Adjusting biaxial strain in the (001) plane to reach a target in-plane stress in AlGa6InN8 (P-42m)

For AlGa6InN8 (P-42m), the biaxial strain in the (001) plane is varied until the in-plane stress comes to 2.411 GPa within 0.200 GPa, with each run calculated by PBEsol in VASP. Runs are possible only at the following settings: -1, -0.5, +0.5 and +1 %.

A first run at −1 % comes out at −2.460 GPa. So far the result is too low. It is known that more stretching needs more tensile stress. Following this, the search moves to +0.5 % and obtains 1.164 GPa. Following a linear estimate from the last two results, the target lies near +1.02 %, so the next run is at +1 %. It gives 2.296 GPa. This lies within the tolerance, so the search ends here.